Goal: a mean nearest-neighbour distance of 2.0678 Å (within 0.0030 Å) for WB (I4_1/amd), reached by changing the strain along [110] under uniaxial stress. Calculations were done with PBEsol in VASP 6.6.1. Only the settings -3, -2, -1 and 0 % were available for the runs.

The search began at −3 %. The result was 2.0596 Å.

Because stretching a crystal usually moves its atoms apart and the last result was too low, the next setting followed directly: −2 %. Its run gave 2.0728 Å.

No setting met the target. −3 % and −2 % are neighbours among the available settings and their results bracket 2.0678 Å, but neither was within the tolerance. The closest was −2 %, with 2.0728 Å. A straight line between the two results reaches the target at about −2.4 %.